The density of Li2O (antifluorite) was to be brought to 2.063 g/cm³, within 0.008 g/cm³, by choice of the biaxial strain in the (001) plane. The runs used PET-OMAD-S in UPET 0.3.1. Runs were possible only at the following settings: -2, -1, 0, +1 and +2 %.

The search began at +1 %, which gave 2.029 g/cm³. Because stretching a crystal usually lowers its density and the value so far was too low, the setting 0 % was tried next. It gave 2.067 g/cm³. With this the target was reached within the tolerance. The search took two runs in total. The runs, interpolated, placed an exact 2.063 g/cm³ near +0.11 %.